**Crystals that contain molybdenum screened for a given density**

The question is which of 10 crystals that contain molybdenum has a density of 6.54 g/cm³, within 0.30 g/cm³. The density is calculated for one candidate at a time with r2SCAN in the unnamed plane-wave code. For each candidate, the mean atomic mass is known beforehand. These values are listed here.

| candidate | structure | mean atomic mass (u) |
|---|---|---|
| NbCoMo | Ima2 | 82.6 |
| Ba2TiMoO6 | Fm-3m | 51.4 |
| TaWMo2 | F-43m | 139.2 |
| HfTiMo2C4 | C2/m | 58.3 |
| Ti3Mo3P4C2 | P-3m1 | 48.3 |
| NiPtMo2 | Pmm2 | 111.4 |
| ScNbMo2 | P2/m | 82.4 |
| Ti3Ni2Mo | P4/mmm | 59.5 |
| ZrMoSi2Ge2 | Amm2 | 64.8 |
| W6Mo | C2/m | 171.3 |

The candidates were chosen with the help of a trend seen in earlier results for crystals that contain molybdenum: where the mean atomic mass is higher, the density is mostly higher as well.

NiPtMo2 is calculated first, and its density comes out as 13.09 g/cm³. Since the value is too high, a lower mean atomic mass is looked for. Ti3Mo3P4C2 (48.3 u) is chosen and gives 6.01 g/cm³. Fitting a straight line to the last two results gives a mean atomic mass of about 53.0 u. So Ba2TiMoO6 is next, at 51.4 u. Its result is 6.59 g/cm³. Since the result lies within the tolerance of the target, the search among the crystals is ended here, after three runs.